### Finding the right pressure for a chosen lattice parameter b in Mn3Al6NiCu2 (P2/m)

At which pressure does the lattice parameter b of Mn3Al6NiCu2 (P2/m) reach 2.7778 Å, give or take 0.0010 Å? Calculations with PBE in VASP can answer that. The possible settings are 0, 1.5, 3, 4.5 and 6 GPa. Runs at other values are not an option.

A first calculation at 1.5 GPa yields 2.7895 Å.

Physics gives a clear hint here, since pressure usually shortens the lattice parameters. As the value so far is too high, the next step is 4.5 GPa, which yields 2.7774 Å.

That is within the tolerance, so the search ends here after two runs.